Our aim is a crystal with a maximum zone-centre phonon frequency without LO shift of 845.21 cm⁻¹, within 30.00 cm⁻¹, among 15 crystals of space group I-4m2. We calculate candidates one after the other with PBE in VASP 6.6.1.

For each candidate, the bulk modulus is already known from earlier calculations:

```
candidate    bulk modulus (GPa)
GaIn2As3                  51.73
AlGa2BiAs2                51.88
LaTaSi2O8                178.10
Ti3Pt3SiGe2              155.75
Mg2HgTe2Se                37.20
Ga5Sb4As                  47.52
ScSnSe2I                  36.94
AlGa2As3                  62.87
Hg3TeS2                   44.47
Cd3Hg2Te4Se               36.40
LaTi2TaO8                169.25
GaIn2P3                   64.09
Be4CdSe5                  67.75
ZrHfGe2O8                194.44
AlGa4Sb5                  45.26
```

Earlier results for crystals of space group I-4m2 show that those with a higher bulk modulus mostly have a higher maximum zone-centre phonon frequency without LO shift, and this guides the choice.

1. The search begins with LaTaSi2O8. Its maximum zone-centre phonon frequency without LO shift is 1008.03 cm⁻¹.
2. To bring the value down, we take Ti3Pt3SiGe2, a crystal with a lower bulk modulus of 155.75 GPa. The result is 320.06 cm⁻¹.
3. By linear estimate from the last two results, the target lies near a bulk modulus of 172.81 GPa. The closest remaining candidate, LaTi2TaO8 at 169.25 GPa, gives 838.14 cm⁻¹.

This crystal is the one the search looks for, so it ends here.